The question was which of 11 crystals of space group P6_3/mmc has an elastic constant C44 of 241.3 GPa, within 8.0 GPa. I calculated the elastic constant C44 one candidate at a time with PBEsol in the unnamed code. For each candidate, the volume per atom is known from previous calculations:

```
candidate,volume per atom (Å³)
InCuO2,13.6
LuTaN2,11.3
Rb3W2Cl9,26.8
MnAl2Si,13.5
NaLiS2,18.7
Ag,16.7
Nb2GaC,14.2
HfNbN2,10.9
Si,20.0
TiMoN2,9.6
RbTlTe2,36.3
```

Among crystals of space group P6_3/mmc, a larger volume per atom has mostly gone with a lower elastic constant C44 in earlier results. That steered which candidate I picked next.

1. The first candidate was MnAl2Si, and its elastic constant C44 came out as 85.3 GPa.
2. That is too low, so the next candidate needed a smaller volume per atom: TiMoN2, with 9.6 Å³. It gave 239.6 GPa.

That puts it within the tolerance, so I stopped the search with this crystal.